For SiC (Pmm2), the biaxial strain in the (010) plane is varied until the volume per atom comes to 11.03 Å³ within 0.04 Å³. Runs use VASP 6.6.1 with PBE. Each run must use one of the following settings: -1.2, 0, +1.2 and +2.4 %.

Run 1 at +1.2 %: 10.94 Å³. The value is too low, and stretching a crystal usually gives it more volume. The next setting is therefore +2.4 %, with a result of 11.13 Å³. The search ends without a match: the results for +1.2 % and +2.4 %, adjacent settings, lie on either side of 11.03 Å³, yet both miss the tolerance. +1.2 % comes closest, giving 10.94 Å³. Interpolating linearly between them gives about +1.8 %.